Here the pressure is varied until the density of AlGaIn2S6 (R3) lies within 0.010 g/cm³ of 4.443 g/cm³. Every run uses PBE and the program VASP. The settings at which a run can be made are 0, 1, 2 and 4 GPa, and none besides.

A first calculation at 0 GPa yields 4.231 g/cm³.

As the current value is too low and pressure raises the density, the search moves to 1 GPa. This gives 4.286 g/cm³.

A linear estimate from the last two runs puts the target at roughly 3.9 GPa. The nearest setting we can use is 4 GPa, and there the result is 4.439 g/cm³.

This lies within the tolerance, so we are finished after three runs.